## Finding the biaxial strain in the (001) plane that gives TiNiSn (half-Heusler) the wanted mean nearest-neighbour distance

The target is a mean nearest-neighbour distance of 2.5630 Å for TiNiSn (half-Heusler), within 0.0010 Å. I varied the biaxial strain in the (001) plane and calculated each setting with SevenNet-0+D3(BJ) in SevenNet 0.13.0. At the moment the only settings I can compute are 0, +0.75, +1.5 and +2.25 %.

Starting at 0 %, I got 2.5429 Å. Right now the value is too low. Since stretching a crystal usually moves its atoms apart, I moved to +0.75 %. The value there is 2.5491 Å. A linear estimate through the last two runs points to about +2.43 %. +2.25 % is the nearest setting available, and it gives 2.5625 Å. That is close enough to the target of 2.5630 Å, and I stopped there.